Question: which of 12 films with (110) faces has an ionisation energy of 5.36 eV, within 0.20 eV? The ionisation energy is calculated with PBEsol in VASP 6.6.1, one candidate at a time. Before these calculations, all structures had been relaxed with PBE.

Known band gap, taken from earlier calculations, per candidate:

| candidate | crystal structure | film | band gap (eV) |
|---|---|---|---|
| SiGeO4(110) | C222_1 | 15.2 Å | 3.864 |
| LiInTe2(110) | I-42d | 13.8 Å | 1.561 |
| Ga2BiSb(110) | I-42d | 8.9 Å | 0.264 |
| MgSnPb4S6(110) | P2/m | 3.6 Å | 0.234 |
| RbNaTiF6(110) | F-43m | 12.0 Å | 4.282 |
| AlN(110) | zinc blende | 6.2 Å | 2.405 |
| InAs(110) | zinc blende | 13.1 Å | 0.457 |
| SnSiO4(110) | I4_1/amd | 7.0 Å | 1.640 |
| Sc2InN3(110) | I4/mmm | 9.2 Å | 1.056 |
| AlAgSe2(110) | I-42d | 8.5 Å | 1.645 |
| AgGaS2(110) | I-42d | 8.2 Å | 1.556 |
| ZnBeO2(110) | I-42d | 9.1 Å | 2.599 |

The choice follows a trend seen in earlier results for films with (110) faces. There, a larger band gap mostly means a higher ionisation energy.

First candidate: RbNaTiF6(110), with 8.32 eV.

Too high. Next is a crystal with a smaller band gap, AgGaS2(110) at 1.556 eV. Result: 5.99 eV.

A straight line through the last two points meets the target near a band gap of 0.819 eV. Among those left, Sc2InN3(110) is nearest with 1.056 eV. Its result is 4.14 eV.

No match found. Going by the results so far and the search rule, the wanted crystal should have a band gap from 1.056 eV to 1.556 eV. No untried candidate has a band gap in this range. The closest result was 5.99 eV, for AgGaS2(110).